We look for the strain along [1-100] under uniaxial stress that brings the maximum zone-centre phonon frequency without LO shift of CdMoSiO6 (P312) to 778.34 cm⁻¹ within 0.40 cm⁻¹, calculating with PBEsol in VASP. Calculations are available only at the following settings: 0, +1.2, +2.4 and +3.6 %.

Starting at 0 %, the result is 781.52 cm⁻¹.

The value obtained at the extreme setting used first is too high. This leaves only the settings on one side to be examined, beginning with +1.2 %, for which the calculation gives 778.35 cm⁻¹. The result lies close enough to the target of 778.34 cm⁻¹, and the search stops after two runs.